Tuning the lattice parameter a of Ir (fcc) by pressure

This search determines the pressure that gives Ir (fcc) a lattice parameter a of 3.8522 Å within 0.0020 Å. Each run is a PET-MAD-S 1.6 calculation in UPET. Only the following settings can be computed: 0, 2.5, 5 and 10 GPa.

The initial run is at 2.5 GPa. It gives 3.8409 Å. So far the result is too low. It is known that pressure usually shortens the lattice parameters. This points to 0 GPa as the next setting, and it gives 3.8525 Å. This meets the target within the tolerance. The search ends after two runs.